Finding the biaxial strain in the (001) plane that gives Ni6Pd2SiGe7 (Pm) the wanted mean nearest-neighbour distance

I want to know at which biaxial strain in the (001) plane the mean nearest-neighbour distance of Ni6Pd2SiGe7 (Pm) comes to 2.3442 Å, within 0.0005 Å. To find out, I run PBEsol calculations in GPAW 26.7.0. The settings at which I am able to carry out runs are -1, -0.5, 0, +0.5 and +1 %.

I begin at 0 %, which gives 2.3487 Å. My result is too high at this point. Since stretching a crystal usually moves its atoms apart, the next setting should be -1 %. It gives 2.3430 Å. With the target caught between -1 % and 0 %, the next run is at -0.5 %, which gives 2.3457 Å. Neither -1 % nor -0.5 % gives a result within the tolerance, although the target of 2.3442 Å lies between them and no setting is available in between. The closest is -1 % with 2.3430 Å. Interpolating linearly, I estimate that the target is reached at about -0.78 %.